At which pressure does the density of Sr2HfTiO6 (P4/mmm) reach 6.72 g/cm³, within 0.03 g/cm³? Calculations with PBE in Quantum ESPRESSO answer this. Values are available at 0, 5, 10, 15 and 20 GPa. Other settings have no entries.

The first run, at 0 GPa, gives 6.24 g/cm³. The value so far is too low. Since pressure raises the density, the next run uses 10 GPa. It gives 6.58 g/cm³.

Drawing a straight line through the last two results puts the target near 14.1 GPa. The closest setting we can use is 15 GPa. The result is 6.74 g/cm³. This matches the target of 6.72 g/cm³ within the tolerance. The search stops after three runs.